For MgGeN2 (R3m), the biaxial strain in the (0001) plane is sought at which the volume per atom equals 12.3 Å³ within a tolerance of 0.1 Å³. The calculations are done with PBEsol in VASP. Runs are possible at -0.75, 0, +0.75 and +1.5 %, and at no intermediate or other setting.

The first run, at 0 %, gives 12.0 Å³. It is known that stretching a crystal usually gives it more volume. As the value so far is too low, the next setting lies on the side this indicates, and the run at +1.5 % gives 12.3 Å³. This is within the tolerance, and the search ends here.